Which of the 13 crystals of space group Cm has a volume per atom of 14.177 Å³, to within 0.700 Å³? The volume per atom is calculated for one candidate at a time with r2SCAN in VASP.

The candidates, with their known values of mean atomic mass, are as follows.

| candidate | mean atomic mass (u) |
|---|---|
| CoNi2PdSi8 | 42 |
| Ga4Sb2AsP | 79 |
| GaAlN2 | 31 |
| Al2Ga3InAs5P | 65 |
| Si4GePb2C5 | 55 |
| TaNbSb2 | 129 |
| Ge3C5 | 35 |
| CdHgPbTe2Se | 142 |
| AlGa2InSb3As | 90 |
| Al3Ga5As8 | 64 |
| Mg3HgSe2S2 | 62 |
| Ta3NbAsP3 | 100 |
| Zr3Hf5S4 | 108 |

Earlier results for crystals of space group Cm show that those with a higher mean atomic mass mostly have a larger volume per atom, and this guides the choice of the next candidate.

The search starts with CoNi2PdSi8. Its volume per atom comes out at 13.465 Å³. Too low. The next choice is Si4GePb2C5, whose mean atomic mass of 55 u is higher, and it yields 14.154 Å³. This crystal meets the target of 14.177 Å³, which concludes the search after two runs.